## Finding the biaxial strain in the (001) plane that gives CuWO4 (P-1) the wanted mean nearest-neighbour distance

Our question is this: which biaxial strain in the (001) plane brings the mean nearest-neighbour distance of CuWO4 (P-1) to 1.850 Å, to within 0.001 Å? To find out, we run calculations with PBEsol in VASP 6.6.1. We can only run the calculations at the following settings: -1.2, 0, +1.2 and +2.4 %. Values in between are not available.

Our first run is at +2.4 %. It gives 1.859 Å. The value so far is too high. Since stretching a crystal usually moves its atoms apart, the next run uses +1.2 %, and it gives 1.858 Å. We moved in the right direction, but not far enough yet. The next run is at 0 %, and it gives 1.854 Å. The linear estimate from the last two runs is about -1.2 %. The closest setting we can use is -1.2 %, which gives 1.850 Å. This falls within the tolerance, so the search is finished.